**Matching a wanted minimum direct gap among crystals that contain tellurium**

Here the aim is to find, among 11 crystals that contain tellurium, one with a minimum direct gap of 1.9 eV, within 0.1 eV. The calculations use HSE06 in VASP and cover one candidate at a time. All structures had first been relaxed with PBE. The table lists each candidate with its mean atomic mass, which is already known.

| candidate | mean atomic mass (u) |
|---|---|
| Cd5TeSe4 (I-4m2) | 100.6 |
| MgCd2Te2Se (P3m1) | 97.2 |
| Sn8Te3Se3S2 (Pmm2) | 102.1 |
| Cd4Hg2Te5S (P3m1) | 126.7 |
| GeSn2Te2Se (P-3m1) | 107.4 |
| BeCdTeSe (P3m1) | 82.0 |
| Li2Al2TeSe3 (C2) | 54.0 |
| NaBiTeSe (R3m) | 109.6 |
| Zn5TeS4 (I-4m2) | 58.3 |
| Zn5Te3Se2 (I-4m2) | 86.8 |
| GePb4Te2Se3 (Cm) | 139.4 |

The choice is guided by earlier results. For crystals that contain tellurium, those with a higher mean atomic mass mostly show a smaller minimum direct gap. The first candidate is Cd4Hg2Te5S. Its minimum direct gap comes out as 0.3 eV. The result is too low. The next candidate is Zn5Te3Se2, with a lower mean atomic mass of 86.8 u. It gives 1.9 eV. This is the crystal that was looked for. The search ends here.